Target: a density of 4.7 g/cm³ for MgSnO2 (Imma), within 0.1 g/cm³. The pressure is varied in PBE+D3(BJ) runs with VASP. Settings are limited to 0, 2, 4 and 8 GPa.

The first run, at 4 GPa, gives 4.9 g/cm³. Pressure raises the density. With the current value too high, the next setting is 0 GPa, which yields 4.4 g/cm³. A straight line through the last two runs reaches the target at about 2.4 GPa. The nearest available setting, 2 GPa, gives 4.7 g/cm³. That is close enough to the target of 4.7 g/cm³, and the search stops after three runs.